Among 11 crystals that contain tungsten, one is sought whose density equals 15.663 g/cm³ within 0.400 g/cm³. Each candidate is calculated in turn with PBE in VASP 6.6.1.

The following table gives the known mean atomic mass of every candidate.

| candidate | mean atomic mass (u) |
|---|---|
| WCO (C2/m) | 71 |
| WSiGe (Pm) | 95 |
| Nb3W4 (Cm) | 145 |
| TiCo6W (P4/mmm) | 73 |
| TiW4 (I4/m) | 157 |
| PtWGe (I4mm) | 151 |
| BaWO4 (I4_1/a) | 64 |
| Ta5WN6 (P-31m) | 98 |
| W5Te8 (P-3m1) | 149 |
| Re2WMoO12 (P4mm) | 53 |
| VWGe (I4mm) | 102 |

In earlier results for crystals that contain tungsten, those with a higher mean atomic mass mostly had a higher density. The search relies on this trend when choosing candidates.

The first candidate is WCO, whose density comes out as 12.178 g/cm³. The result lies below the target, so the search turns to VWGe, whose mean atomic mass of 102 u is higher. Its calculated value is 11.549 g/cm³. With VWGe, the result moves away from the target rather than toward it. The mean atomic mass is evidently not all that counts, and further candidates are needed. Because the last result is too low, the search moves to a crystal with a higher mean atomic mass, namely W5Te8 (149 u). The result is 10.145 g/cm³. The value for W5Te8 runs against the expected trend and lies further from the target. Other factors besides the mean atomic mass play a part, and the search continues. Since the result is below the target, a crystal with a higher mean atomic mass is chosen next. This is TiW4, whose mean atomic mass is 157 u, and its result is 16.192 g/cm³. A linear estimate from the last two results suggests a mean atomic mass of roughly 156 u. The closest remaining candidate is PtWGe (151 u), which yields 15.501 g/cm³. That result is within the tolerance, so this is the crystal that was sought.